In this example we ask at which biaxial strain in the (0001) plane the density of NbWTe2Se2 (P3m1) reaches 7.986 g/cm³, within 0.030 g/cm³. We answer the question with calculations using optB88-vdW in CP2K. Only the settings -3, -1.5, 0, +1.5 and +3 % are available for the calculations.

At 0 %, the calculated value is 7.612 g/cm³.

The value so far is too low. We know that stretching a crystal usually lowers its density, so the next setting to try is −3 %. It gives 7.978 g/cm³.

The value agrees with the target of 7.986 g/cm³ within the tolerance, which concludes the search after two runs.